Which of 13 crystals that contain hafnium has a Fermi velocity of 9.31 ×10⁵ m/s, within 0.20 ×10⁵ m/s? We calculate the Fermi velocity for one candidate at a time with r2SCAN in VASP. The table below gives the volume per atom for each candidate, as obtained in earlier calculations.

| candidate | structure | volume per atom (Å³) |
|---|---|---|
| HfTiAsC | P3m1 | 14.73 |
| HfC2 | P6/mmm | 9.60 |
| HfCrC2 | P4/mmm | 10.95 |
| HfNi2Sn | Heusler | 15.05 |
| HfCoSb | half-Heusler | 20.20 |
| LuZrHf2 | Pmm2 | 23.81 |
| HfAl | WC type | 19.37 |
| HfNbN2 | P-6m2 | 11.06 |
| HfNbSi2 | R-3m | 17.91 |
| HfTiN2 | R-3m | 10.59 |
| HfWCN | P3m1 | 11.18 |
| MgHf2Nb | Pmm2 | 20.94 |
| HfCl2 | fluorite | 19.92 |

Among crystals that contain hafnium, a larger volume per atom has mostly gone together with a lower Fermi velocity in earlier results. This helps us decide which candidate to try. Starting with HfNbSi2, we get 4.20 ×10⁵ m/s. Too low, so we move to a smaller volume per atom and try HfC2 (9.60 Å³). Its result is 9.38 ×10⁵ m/s. The value agrees with the target within the tolerance, and the search is complete after two runs.